The task was to set the share of Cu replaced by Al so that SrCuO2 (P4/mmm) had a lattice parameter a of 3.9076 Å, within 0.0020 Å. Calculations with r2SCAN in the unnamed plane-wave code answered it. The available settings were 0, 8.33, 12.5 and 25 %. No others could be used.

At 12.5 %, the first run gave 3.9183 Å. This was too high. With one run only, the direction was unknown. A run at 8.33 % gave 3.9145 Å.

Fitting a straight line to the last two points gave about 0.8 %. At 0 %, the nearest available setting, the value was 3.9062 Å. That fell within the tolerance. No further run was needed.